# Control of mean nearest-neighbour distance in Co3PtSi2Ge2 (Pm) by strain along [001] under uniaxial stress

This section searches for the strain along [001] under uniaxial stress that gives Co3PtSi2Ge2 (Pm) a mean nearest-neighbour distance of 2.3457 Å, with a tolerance of 0.0005 Å. All runs use PET-OMat-S, as implemented in UPET 0.3.1. The available settings are limited to -2, -1, 0, +1 and +2 %.

A first calculation at 0 % gives 2.3442 Å. It is known that stretching a crystal usually moves its atoms apart. With the value so far too low, the search moves to +2 %, which yields 2.3491 Å. Drawing a straight line through the last two results gives about +0.6 % for the target. We use +1 %, the nearest available setting, and obtain 2.3467 Å. No setting meets the target. The target lies between the results for the neighbouring settings 0 % and +1 %, but neither is within the tolerance. The closest is +1 %, with 2.3467 Å. Linear interpolation between the two results reaches 2.3457 Å at about +0.6 %.

The table below lists all runs described above, in the order in which they were performed.

| strain (%) | mean nearest-neighbour distance (Å) |
|---|---|
| 0 | 2.3442 |
| 2 | 2.3491 |
| 1 | 2.3467 |